The question is which of 12 crystals of four elements has a band gap of 0.90 eV, within 0.10 eV. The band gap was calculated for one candidate at a time, with GLLB-SC in GPAW 26.7.0. Before these calculations, the structures were relaxed with a different method, PBEsol.

For guidance, the table gives the known mean atomic mass of every candidate.

| candidate | structure | mean atomic mass (u) |
|---|---|---|
| K2TaNbO6 | Pm | 44.8 |
| Mg3ZnCd2Te6 | Cm | 94.1 |
| Na2In2GeS6 | Cc | 49.1 |
| LiNb2AgO6 | R32 | 39.7 |
| SnPbTeS | R3m | 121.4 |
| B8Sb4As3P | I-4m2 | 51.8 |
| GaBSbP | P3m1 | 58.3 |
| Cs2Ge2I3Br3 | Cm | 103.1 |
| ZnHgSeS | P3m1 | 94.3 |
| TiZnCdSe4 | I-4 | 77.4 |
| Zn2Cd2SeS3 | Fmm2 | 66.3 |
| CaLiAlF6 | P312 | 20.9 |

Among crystals of four elements, a higher mean atomic mass has generally gone together with a smaller band gap in earlier results. The selection here is guided accordingly.

1. Starting with GaBSbP, the result is 1.05 eV.
2. That is too high, so the next candidate should have a higher mean atomic mass: Zn2Cd2SeS3, at 66.3 u. It gave 2.45 eV.
3. Contrary to the expected trend, Zn2Cd2SeS3 took the result further from the target. The mean atomic mass alone does not decide the outcome. Since the result is above the target, I chose a crystal with a higher mean atomic mass, namely TiZnCdSe4 (77.4 u), which gave 1.55 eV.
4. A linear estimate from the last two results points to a mean atomic mass near 85.4 u. The closest remaining candidate is Mg3ZnCd2Te6, at 94.1 u, which gives 2.39 eV.
5. The rule of thumb failed for Mg3ZnCd2Te6, whose result lies further from the target. Clearly the mean atomic mass is not the only influence. Since the result is above the target, I chose a crystal with a higher mean atomic mass, namely Cs2Ge2I3Br3 (103.1 u), which gave 0.92 eV.

This crystal is accordingly the one that was being looked for, and no further candidates need to be examined.